We search 14 crystals that contain indium for a minimum direct gap of 0.853 eV. The tolerance is 0.070 eV. Candidates are calculated one after the other with PBEsol+D3 in SIESTA.

Known values of mean nearest-neighbour distance from earlier calculations:

<table>
<tr><th>candidate</th><th>structure</th><th>mean nearest-neighbour distance (Å)</th></tr>
<tr><td>In4TeSe2S</td><td>P3m1</td><td>2.67</td></tr>
<tr><td>In2SeS</td><td>R3m</td><td>2.59</td></tr>
<tr><td>In2Ge2O7</td><td>C2/m</td><td>1.84</td></tr>
<tr><td>Al5InP6</td><td>P31m</td><td>2.38</td></tr>
<tr><td>InAlN2</td><td>P-4m2</td><td>1.97</td></tr>
<tr><td>InSe</td><td>P6_3/mmc</td><td>2.66</td></tr>
<tr><td>LiInO2</td><td>R-3m</td><td>2.21</td></tr>
<tr><td>In2HgTe4</td><td>I-4</td><td>2.81</td></tr>
<tr><td>ZnIn2SnO6</td><td>R3</td><td>2.06</td></tr>
<tr><td>In2HgS4</td><td>I-4</td><td>2.49</td></tr>
<tr><td>In4Se3S</td><td>C2/m</td><td>2.61</td></tr>
<tr><td>InSbTeSe2</td><td>R3m</td><td>2.82</td></tr>
<tr><td>AlInAs2</td><td>R3m</td><td>2.50</td></tr>
<tr><td>LiInS2</td><td>R-3m</td><td>2.63</td></tr>
</table>

Earlier results for crystals that contain indium show that a larger mean nearest-neighbour distance mostly goes with a smaller minimum direct gap. This guides the choice.

For LiInS2, the first candidate, the minimum direct gap is 1.702 eV. Since the value is too high, we try InSbTeSe2. Its mean nearest-neighbour distance of 2.82 Å is larger. The result is 0.850 eV. This crystal matches the target of 0.853 eV. No further candidates are needed.